Finding a target mean nearest-neighbour distance among crystals of space group P-6m2

The task is to find, among 16 crystals of space group P-6m2, a crystal with a mean nearest-neighbour distance of 2.474 Å, within 0.030 Å. Candidates are calculated one after another with PET-OMat-S in UPET 0.3.1. The candidates and their known mean atomic mass are as follows.

| candidate | mean atomic mass (u) |
|---|---|
| Ga3InN4 | 47.5 |
| Sc2TlBi3 | 153.5 |
| Ta2Nb3P5 | 79.5 |
| Pt3Ir | 194.4 |
| Cr4MoN5 | 37.4 |
| La2BeSb2S | 93.7 |
| MgHfCu2O4 | 49.2 |
| NbCo6W | 78.8 |
| Ba2CuAuAs2 | 114.2 |
| MgNi4Ge | 55.3 |
| Nb2VN3 | 46.5 |
| GaIn2FeS6 | 54.8 |
| Mn2CoRhGe2 | 69.5 |
| TaCr5N6 | 43.7 |
| Ta7NbN8 | 92.0 |
| TiTaN2 | 64.2 |

Earlier results for crystals of space group P-6m2 show that those with a higher mean atomic mass mostly have a larger mean nearest-neighbour distance. This guides the choice of the next candidate.

For Cr4MoN5, taken first, the result is 2.046 Å. Since the value lies below the target, La2BeSb2S follows, with its higher mean atomic mass of 93.7 u. It yields 2.715 Å. A straight line through the last two results puts the target at a mean atomic mass of about 73.4 u. Of the remaining candidates, Mn2CoRhGe2 comes nearest (69.5 u), and it gives 2.461 Å. This agrees with the target of 2.474 Å within the tolerance, which identifies the crystal sought after three runs.